The task: among 14 crystals that contain silicon, find one with a minimum direct gap of 6.87 eV, within 0.10 eV. Each candidate is calculated in turn with PBEsol in VASP 6.6.1. The mean nearest-neighbour distance of every candidate is known from earlier calculations. Here they are.

\begin{tabular}{lrr}
\hline
candidate & structure & mean nearest-neighbour distance (Å) \\
\hline
ZnSiN2 & P3m1 & 1.78 \\
Si2GeSnO8 & P-1 & 1.81 \\
ZrSi3O8 & C222 & 1.81 \\
Li2TiSiO5 & P4/nmm & 1.75 \\
Ti2SiO6 & C222 & 1.71 \\
Li8SiO6 & P6\_3cm & 1.84 \\
LuNbSiGeO8 & I-4m2 & 1.76 \\
ZnCdSi2O6 & R3 & 1.84 \\
ZrSiO4 & Pmc2\_1 & 1.75 \\
SiGeO4 & P-3m1 & 1.65 \\
SiSnC2 & P-4m2 & 1.98 \\
Si7SnC8 & F-43m & 1.90 \\
SiCO4 & Cc & 1.42 \\
SiSn6O8 & P6\_3mc & 1.94 \\
\hline
\end{tabular}

Among crystals that contain silicon, a larger mean nearest-neighbour distance mostly goes with a smaller minimum direct gap. Earlier results show this. We use it to pick the next candidate.

The search begins with ZrSiO4. It gives 4.86 eV. Below target, so the search turns to a smaller mean nearest-neighbour distance. SiGeO4 has 1.65 Å and gives 3.88 eV. This goes against the rule of thumb. SiGeO4 moved the result away from the target. Other factors matter besides mean nearest-neighbour distance. The search continues. As the value was too low, SiCO4 was taken next because of its smaller mean nearest-neighbour distance of 1.42 Å. A value of 6.81 eV was obtained. Close enough. This is the crystal with a result near 6.87 eV, and no more candidates are needed.